The biaxial strain in the (001) plane at which the mean nearest-neighbour distance of Sc2Nb2CuAu (Cm) reaches 2.7070 Å, within 0.0010 Å, is determined from PBEsol calculations performed with VASP 6.6.1. No settings other than -1.5, -0.75, 0, +0.75 and +1.5 % were available for the calculations.

An initial run at −1.5 % yields 2.7033 Å. Because stretching a crystal usually moves its atoms apart and the current value was too low, 0 % was chosen for the next run, giving 2.7124 Å. Linear estimation based on the last two runs gives a setting of about −0.89 %. The run at −0.75 %, the closest available, results in 2.7071 Å. The tolerance is therefore satisfied, and the search was completed after three runs.

A complete list of the runs, in order of execution, is provided in the following table.

```
strain (%)  mean nearest-neighbour distance (Å)
−1.5                                     2.7033
0                                        2.7124
−0.75                                    2.7071
```